The search seeks, among 15 crystals that contain gallium, one with a shear modulus of 139.0 GPa to within 5.0 GPa, calculating each candidate in turn with PET-OMat-S in UPET 0.3.1.

Earlier calculations give the following formation energies for the candidates.

```
candidate      structure  formation energy (eV/atom)
Ga4CuIr             I422                     −0.2270
Ga7SbAs6           I-4m2                     −0.2920
AlGaIn2SbAs3        Pmm2                     −0.2502
GaBP2         I2_12_12_1                     −0.2535
GaBSbP        I2_12_12_1                      0.0643
GaCd3C             Pm-3m                      0.7150
Al2GaBN4             I-4                     −0.9987
Al2Ga3BiAs4          R3m                     −0.2651
ScAlGaN3            I4mm                     −1.0070
TbGaAg2          Heusler                     −0.3240
GaInAsP           Pmn2_1                     −0.2900
EuGaNi2Si           I4mm                     −0.5813
GaInBiAs            Pmm2                     −0.0693
Al2GaSbP2             Cm                     −0.3752
ScGaAu            P6_3mc                     −0.7365
```

Among crystals that contain gallium, a higher formation energy has mostly gone with a lower shear modulus in earlier results. The choice of candidates follows this rule.

The first candidate, Al2GaSbP2, gives a shear modulus of 39.5 GPa.

Since the value is too low, ScAlGaN3 follows, with its lower formation energy of −1.0070 eV/atom. The result is 141.7 GPa.

This crystal meets the criterion, and the search concludes after two runs.